# Searching among crystals that contain silicon for a target density

The aim is to find which of 15 crystals that contain silicon has a density of 6.012 g/cm³, within 0.400 g/cm³. The density is calculated for one candidate at a time with r2SCAN in VASP. The following table gives the known mean atomic mass of each candidate.

| candidate | structure | mean atomic mass (u) |
|---|---|---|
| SiSnC2 | P3m1 | 43 |
| Si3C | Pmma | 24 |
| GaCuSiSe4 | I-4 | 68 |
| SiGe4Sn3 | P-43m | 84 |
| Ta6SiSn | Pm-3 | 154 |
| ZrTiSi3Ge | C2 | 49 |
| Ta2SiGe | Pmc2_1 | 116 |
| CoIrRuSi6 | Imm2 | 58 |
| W2MoSi5Ge | Cm | 75 |
| TaAlSiGeO8 | I-4m2 | 36 |
| NiSiGe | half-Heusler | 53 |
| Pt4SiGe | P4/mmm | 147 |
| VRuSi2 | P4/mmm | 52 |
| Ni2CuSi | Heusler | 52 |
| HfTi7Si7Ge | Pm | 49 |

The next candidate was chosen using a trend from earlier results for crystals that contain silicon: a higher mean atomic mass mostly goes with a higher density.

Starting with W2MoSi5Ge, the calculated density is 9.122 g/cm³. This is too high, so a crystal with a lower mean atomic mass is next: TaAlSiGeO8, whose mean atomic mass is 36 u. It gives 6.006 g/cm³. The search stopped here, since this crystal gives the required value within the tolerance.